Which of 10 crystals of four elements has a band gap of 1.255 eV, within 0.100 eV? The band gap is calculated for one candidate at a time, with r2SCAN+rVV10 in the unnamed plane-wave code. Earlier calculations give the formation energy for every candidate, as shown in the table.

```
candidate   structure  formation energy (eV/atom)
NbSn2BiO6        Amm2                       −1.79
Mg2ZnCdS4      P4/mmm                       −1.23
Ti2SiSnO8        Cmm2                       −2.84
ZnFeC2O6          R-3                       −1.54
InBPN            Amm2                        0.55
Ca2GeSnF8        P4mm                       −3.22
Sr2ZrPbO6        P4mm                       −2.75
TaNbRu3W         P4mm                       −0.13
Al4SbAsP2       I-42m                       −0.53
Ti2MoSe2S4       P3m1                       −1.21
```

Among crystals of four elements, a higher formation energy mostly goes with a smaller band gap, according to earlier results. The search uses this to choose the next candidate.

The first candidate is Ca2GeSnF8, and its band gap comes out as 4.129 eV. To bring the value down, the search moves to a higher formation energy. With −0.53 eV/atom, Al4SbAsP2 is chosen, and it gives 1.196 eV. The result is close enough to 1.255 eV, so this crystal is the one the search was looking for.